# Tuning the volume per atom of MgSiO3 (R3c) by biaxial strain in the (0001) plane

At which biaxial strain in the (0001) plane does the volume per atom of MgSiO3 (R3c) reach 8.98 Å³, within 0.03 Å³? We answer this with calculations using MACE-MPA-0 in MACE. Only the following settings can be used in a run: -2.4, -1.2, 0, +1.2 and +2.4 %.

At 0 %, the first run gives 8.65 Å³. The next run uses +1.2 % and gives 8.80 Å³. This choice follows from two facts: the value so far is too low, and stretching a crystal usually gives it more volume. A linear estimate from the last two runs puts the target near +2.6 %. We use the closest available setting, +2.4 %. It gives 8.96 Å³. No further runs are needed, because this value is within the tolerance. In total, the search took three runs.